## Finding a crystal with a wanted band gap among crystals that contain iodine

Which of the 14 crystals that contain iodine reaches a band gap of 1.107 eV, within 0.090 eV? We answer this by calculating candidates one at a time with PBE+D3(BJ) in GPAW 26.7.0. Earlier calculations already give the volume per atom for every candidate. These values are collected here.

| candidate | volume per atom (Å³) |
|---|---|
| MgAlSe2I (P2/m) | 26.7 |
| HfTiI8 (C2) | 37.7 |
| MgI2 (CdI2 type) | 33.5 |
| NaSbI2Cl2 (P3m1) | 30.7 |
| CuBiI2Br2 (P2/m) | 31.9 |
| BiSbSe2I2 (P2_1/m) | 31.4 |
| InCuI3Br (Cm) | 31.7 |
| W4As3Te2I3 (Pm) | 23.0 |
| Cd2I3Cl (R-3m) | 33.5 |
| MgCuPI (R3m) | 22.1 |
| CdI2 (P6_3mc) | 35.4 |
| PI3 (R-3) | 35.6 |
| ZnPbI4 (P3m1) | 36.0 |
| CuIrAs2I2 (P2_1/c) | 21.4 |

Among crystals that contain iodine, a larger volume per atom has mostly gone together with a larger band gap in earlier results. That trend helps decide which candidate to try next.

1. A first run for PI3 yields 1.933 eV.
2. Since the value is too high, we picked BiSbSe2I2, which has a smaller volume per atom of 31.4 Å³. The result is 1.255 eV.
3. Drawing a straight line through the last two results, we expect the target at a volume per atom of roughly 30.5 Å³. NaSbI2Cl2, with 30.7 Å³, is the nearest remaining candidate and gives 1.424 eV.
4. This is a step away from the target. NaSbI2Cl2 does not follow the rule of thumb, so the volume per atom cannot be the whole story. Since the value is too high, we picked MgAlSe2I, which has a smaller volume per atom of 26.7 Å³. The result is 1.114 eV.

That matches the target of 1.107 eV within the tolerance, and the search ends after four runs.